## Finding the share of Se replaced by Te at which InCuSeS (P1) reaches a wanted lattice parameter b

At which share of Se replaced by Te does the lattice parameter b of InCuSeS (P1) reach 7.07 Å, within 0.01 Å? We answer this with PET-OMat-S+D3(BJ) calculations in UPET. Runs can be performed at 0, 25, 50, 75 and 100 %, but not at any intermediate setting.

A first run at 50 % gives 7.03 Å.

The result falls short of the target, and with one point the direction is unclear. At 75 % we obtain 7.07 Å. This is within the tolerance, so the search ends here after two runs.